Goal: find the share of Hg replaced by Zn at which the lattice parameter c of MgCdHg2Te4 (Pmm2) reaches 6.392 Å, within 0.004 Å. We run PET-MAD-S 1.6 calculations in UPET 0.3.1. We can run the calculations only at 0, 25, 50, 75 and 100 %.

We start at 25 % and get 6.469 Å. Above target, direction unknown. Second run at 0 %: 6.500 Å. The last change takes us further off. A run at 75 %, on the other side, yields 6.401 Å. The value moves toward the target but does not reach it, so we go further to 100 %: 6.382 Å. Between the neighbouring settings 75 % and 100 %, the result passes 6.392 Å, but neither run lands within the tolerance. The closest setting is 75 % with 6.401 Å. A linear estimate places the target at roughly 87 %.